The question addressed here is what pressure gives Al2InF9 (P4/mmm) a lattice parameter c of 11.111 Å, within 0.009 Å. It is answered by a sequence of LDA calculations in CP2K. Calculations are available only at the following settings: 0, 1.5, 3 and 6 GPa.

The initial setting is 0 GPa, and the corresponding result is 11.204 Å.

So far the result is too high. It is known that pressure usually shortens the lattice parameters. The search therefore moves to 3 GPa, which yields 11.114 Å. The result is within the tolerance, so no further run is needed. In total, two runs were made.